Which of 13 films with (0001) faces has a surface energy of 0.72 J/m², within 0.08 J/m²? The surface energy is calculated for one candidate at a time with PBEsol in GPAW 26.7.0.

The mean nearest-neighbour distances of the candidates come from earlier calculations. They are as follows.

```
candidate,crystal structure,film,mean nearest-neighbour distance (Å)
BaSn3(0001),P6_3/mmc,8.1 Å,3.18
Na3P(0001),P6_3/mmc,13.2 Å,2.88
Ti3Al(0001),P6_3/mmc,4.6 Å,2.64
Te(0001),P3_221,11.9 Å,3.04
CoNi2(0001),CdI2 type,18.0 Å,2.44
Zn(0001),hcp,7.2 Å,2.61
Li3Bi(0001),P6_3/mmc,16.9 Å,2.73
Rh(0001),hcp,8.7 Å,2.65
Na3Sb(0001),P6_3/mmc,14.2 Å,3.09
VSi2(0001),P6_222,16.9 Å,2.47
Re(0001),hcp,11.1 Å,2.67
Cu(0001),hcp,8.2 Å,2.52
Li5Sn2(0001),R-3m,6.6 Å,2.71
```

Earlier data on films with (0001) faces link the mean nearest-neighbour distance to the surface energy. A larger mean nearest-neighbour distance there mostly means a lower surface energy. This directs the search.

The search starts with CoNi2(0001). The result is 2.22 J/m².

This is too high. A crystal with a larger mean nearest-neighbour distance is next: Li3Bi(0001), with 2.73 Å. It gives 0.37 J/m².

A straight line through the last two results puts the target at a mean nearest-neighbour distance of about 2.68 Å. Of the candidates left, Re(0001) comes nearest, with 2.67 Å. It gives 3.09 J/m².

A linear estimate from the last two results gives a mean nearest-neighbour distance of about 2.72 Å. The closest remaining candidate is Li5Sn2(0001), at 2.71 Å. The result is 0.76 J/m².

The crystal meets the target. No further candidates are needed.